SevenNet-l3i5 calculations in SevenNet 0.13.0, one candidate at a time, are used to find which of 13 crystals of space group P-43m reaches a Debye temperature of 1307.84 K within 10.00 K.

From earlier calculations, the candidates have the following mean nearest-neighbour distances:

\begin{tabular}{lr}
\hline
candidate & mean nearest-neighbour distance (Å) \\
\hline
Na3CaLuSe4 & 2.79 \\
B4PN3 & 1.64 \\
Na3CaBiSe4 & 2.88 \\
MnBe3Se4 & 2.32 \\
Pt4Si3Ge5 & 2.55 \\
Ga3InN4 & 2.01 \\
In4As3P & 2.63 \\
In4P3N & 2.37 \\
FeCu3S4 & 2.19 \\
Al7GaAu4 & 2.62 \\
Y4Ni3PtSb4 & 2.77 \\
AlIn3Bi4 & 2.88 \\
Cd4TeSe3 & 2.72 \\
\hline
\end{tabular}

The choice is guided by earlier results for crystals of space group P-43m: those with a larger mean nearest-neighbour distance mostly have a lower Debye temperature.

First, AlIn3Bi4 is calculated: 115.75 K.

To raise the result, the next candidate has a smaller mean nearest-neighbour distance: B4PN3 at 1.64 Å, yielding 1308.00 K.

This crystal fulfils the requirement, and the search is complete after two runs.